This memo tracks a search on Al3In5N8 (C2/m). The biaxial strain in the (010) plane is varied until the density is 7.16 g/cm³ within 0.01 g/cm³. All runs use r2SCAN in VASP. Results can be obtained only for -0.5, 0, +0.5 and +1 %.

We begin at 0 % and get 7.21 g/cm³.

Current result: too high. From physics, stretching a crystal usually lowers its density. So the search moves to +0.5 %. Result: 7.16 g/cm³. The result is close enough to 7.16 g/cm³. The search ends here, after two runs.